To find which of 16 crystals of two elements has a maximum zone-centre phonon frequency without LO shift of 365 cm⁻¹ within 20 cm⁻¹, I calculated the maximum zone-centre phonon frequency without LO shift for one candidate at a time with BLYP in SIESTA.

From earlier calculations we already know the volume per atom of each candidate:

```
candidate           volume per atom (Å³)
ZnO (P4_2/mnm)                     13.17
WC (WC type)                       10.93
TaC (rock salt)                    11.60
ZrO2 (P4_2/nmc)                    12.05
MoN (WC type)                      10.68
MgTi3 (Cu3Au type)                 18.39
Li3Ag (Fm-3m)                      16.92
TiRu (CsCl type)                   15.26
MgZn (Pmma)                        17.96
NbRe (Cmmm)                        16.96
Ta2Rh (I4/mcm)                     17.83
Nb2O5 (C2/m)                       14.76
TiZn (CsCl type)                   15.86
Ti3Ag (Cu3Au type)                 17.77
HfO2 (P4_2/nmc)                    11.78
MoP (WC type)                      15.43
```

Among crystals of two elements, a larger volume per atom has mostly gone together with a lower maximum zone-centre phonon frequency without LO shift in earlier results, and we can use that to pick candidates.

First up is NbRe, with a maximum zone-centre phonon frequency without LO shift of 214 cm⁻¹.

That is too low, so the next candidate should have a smaller volume per atom: Nb2O5, with 14.76 Å³. It gives 790 cm⁻¹.

Drawing a straight line through the last two points, the target sits near a volume per atom of 16.38 Å³. The closest remaining crystal is TiZn, at 15.86 Å³, which gives 185 cm⁻¹.

A straight line through the last two results puts the target at a volume per atom of about 15.53 Å³. Of the remaining candidates, MoP comes nearest (15.43 Å³), and it gives 373 cm⁻¹.

MoP gives 373 cm⁻¹, which meets the target of 365 cm⁻¹, in four runs.